Candidates among crystals of space group R3m for a required minimum direct gap

Among 13 crystals of space group R3m, a crystal with a minimum direct gap of 1.112 eV (tolerance 0.070 eV) is sought. Candidates are calculated one after the other with PBEsol using FLEUR. The calculations were performed on structures previously relaxed at the PBE level.

The candidates are listed below together with their known mean atomic mass.

| candidate | mean atomic mass (u) |
|---|---|
| ScAlN2 | 25 |
| MgHgS2 | 72 |
| LiCuIBr | 69 |
| ZnCdSe2 | 84 |
| ScGaN2 | 36 |
| GeSnTeSe | 99 |
| CdZnS2 | 60 |
| AlGaSbP | 62 |
| ScInN2 | 47 |
| Y3Sc3InN7 | 44 |
| RbScPBr | 60 |
| KScPBr | 49 |
| YSc2AlN4 | 33 |

The choice is guided by earlier results for crystals of space group R3m, in which the minimum direct gap is mostly smaller where the mean atomic mass is higher.

For MgHgS2, the first candidate, a minimum direct gap of 0.624 eV is calculated. Too low a value calls for a lower mean atomic mass, and CdZnS2, with 60 u, is calculated next, yielding 1.137 eV. This crystal is accordingly taken as the one that was looked for, and no further crystals are examined.